Using the unnamed code at the r2SCAN level, we looked for a crystal among 9 crystals that contain magnesium whose formation energy is -0.92 eV/atom, within 0.04 eV/atom, one calculation at a time.

From earlier calculations, the candidates have the following mean nearest-neighbour distances:

```
candidate    structure  mean nearest-neighbour distance (Å)
Mg2ZnTl          F-43m                                 3.02
MgZn5Se6          Pmm2                                 2.46
MgSn2P2           R-3m                                 2.69
Mg4BeCdTe6          Cm                                 2.66
MgNbPt2         P4/mmm                                 2.78
MgZn3SiSnO8        R3m                                 1.87
MgZnAlCuTe4        I-4                                 2.64
Mg2ZnSn2          P2/c                                 2.75
MgBeSi2As4         I-4                                 2.35
```

Going by earlier results for crystals that contain magnesium, candidates with a larger mean nearest-neighbour distance should mostly have a higher formation energy, so the choice is made on that basis.

We began with MgZn3SiSnO8, which gives -2.08 eV/atom. The result is below the target, so we moved to MgZn5Se6, whose mean nearest-neighbour distance is larger at 2.46 Å. It gives -0.94 eV/atom. That identifies the crystal sought, and no further candidates are needed.